For LiMnAsO4 (I-4), the strain along [001] under uniaxial stress is sought at which the uniaxial stress amounts to 0.17 GPa, with a tolerance of 0.03 GPa. Calculations with PET-OMat-S in UPET serve to find it. The settings open to calculation are restricted to -1.6, -0.8, +0.8 and +1.6 %.

The starting point is +1.6 %, for which 0.35 GPa is found. Because the current result is too high and more stretching needs more tensile stress, the search proceeds to −0.8 %. The value found there is −0.15 GPa. A linear estimate from the last two runs places the target at about +0.74 %. The run is therefore made at +0.8 %, the nearest available setting, and yields 0.16 GPa. The deviation from the target of 0.17 GPa is within the tolerance, so the search stops here, after three runs in all.